Searching crystals of space group I-4 for a target minimum direct gap

We searched 11 crystals of space group I-4 for one with a minimum direct gap of 1.0 eV, within 0.1 eV. Each candidate was calculated in turn with PBE in Quantum ESPRESSO.

Earlier calculations provide the formation energy for all candidates. The table lists them.

| candidate | formation energy (eV/atom) |
|---|---|
| Ca2WMoO8 | -2.59 |
| SiO2 | -2.80 |
| MgZnCd2S4 | -0.88 |
| GeSnSe4 | -0.28 |
| HfSi5N8 | -0.97 |
| TiSi5N8 | -0.99 |
| GaPSe4 | -0.29 |
| ZrSi5N8 | -0.95 |
| ZrHfTiGeO8 | -2.91 |
| Al4GaSb5 | -0.17 |
| Zr2SiGeO8 | -2.76 |

Among crystals of space group I-4, a higher formation energy mostly goes with a smaller minimum direct gap, according to earlier results. This trend guided the search.

For GeSnSe4, the first candidate, the minimum direct gap is 1.4 eV.

The result exceeds the target. Al4GaSb5, with its higher formation energy of -0.17 eV/atom, gives 0.9 eV.

The target is met by Al4GaSb5, at 0.9 eV.